**Finding the biaxial strain in the (001) plane for a target volume per atom in GaFe2O4 (Imma)**

At which biaxial strain in the (001) plane does the volume per atom of GaFe2O4 (Imma) come to 11.143 Å³, within 0.020 Å³? This is answered with calculations in MACE, using MACE-MPA-0. The only settings that can be computed are -2.4, -1.2, 0, +1.2 and +2.4 %.

A first calculation at 0 % yields 11.344 Å³.

At this point the value is too high. The relevant fact is that stretching a crystal usually gives it more volume. This points to -1.2 % as the next setting. The run gives 11.253 Å³.

A straight line through the last two runs reaches the target at about -2.7 %. The nearest available setting is -2.4 %. It gives 11.145 Å³.

That meets the target of 11.143 Å³. No further runs are needed.